Calculations with PET-OMat-S in UPET 0.3.1 determine the share of S replaced by Se at which the lattice parameter b of Nb2PdS6 (single layer) comes to 18.2917 Å, within 0.0300 Å. Runs are available only at 0, 16.7, 50, 83.3 and 100 %.

Starting at 100 % gives a value of 19.0235 Å.

With the extreme setting, the first result was too high. The search therefore continued on the one remaining side with 83.3 %, which gave 18.8174 Å.

A linear estimate points to roughly 41 %, so the next run is at the nearest setting, 50 %. It gives 18.6007 Å.

By a straight line through the two latest values, the target lies at about 3 %. At 0 %, the nearest setting, the result is 18.2093 Å.

A linear estimate from the last two results puts the target near 11 %. The closest setting is 16.7 %, which gives 18.2748 Å.

This lies within the tolerance of the target, so the search ends.